### Tuning the minimum direct gap of MoTe2 (P6_3/mmc) by number of layers

This page records a search for the number of layers that brings the minimum direct gap of MoTe2 (P6_3/mmc) to 1.069 eV (tolerance 0.004 eV), using LDA as implemented in CP2K 2026.2. The geometries were taken from an earlier relaxation performed with rev-vdW-DF2. The available settings are limited to 1, 2, 3 and 4 layers.

The first run, at 2 layers, gives 1.090 eV.

As the value exceeds the target and the direction is not yet known, the next run is placed at 3 layers. It gives 1.071 eV.

The tolerance is satisfied with this run, which concludes the search after two runs.